The question is at which pressure the minimum direct gap of CaCd2P2 (P-3m1) reaches 1.041 eV, to within 0.010 eV. We answer it by calculation with PBE in FLEUR. The geometry of each crystal comes from an earlier relaxation with PBEsol. It is worth stating the constraint explicitly: the only settings available for runs are 0, 1.5, 3 and 6 GPa.

We begin at 0 GPa and obtain 0.971 eV. The first run used a setting at one end of the available range, and its value came out too low. Only settings on one side remain, so the next run uses 1.5 GPa. It gives 1.043 eV. That lies within the tolerance of the target, so the search ends here. An interpolation between the runs places exactly 1.041 eV at roughly 1.46 GPa.